At what strain along [100] under uniaxial stress does Si8Ge7C (Amm2) reach a uniaxial stress of -2.309 GPa, within 0.300 GPa? Calculations with PBEsol in GPAW can answer that, as follows. The set of settings is fixed at -2, -1, +1 and +2 %, and runs outside that set are not possible.

Starting at -2 %, the calculation gives -2.854 GPa. Here it helps to recall that more stretching needs more tensile stress. The value is currently too low, so the next run uses +1 % and gives 1.288 GPa. The results at -2 % and +1 % bracket the target. A run at -1 %, in between, gives -1.365 GPa. No setting hits the target. The target of -2.309 GPa lies between the results for -2 % and -1 %, which are neighbouring settings, but neither result is within tolerance. The closest is -2 %, with -2.854 GPa. A straight line between the two results reaches the target at about -1.6 %.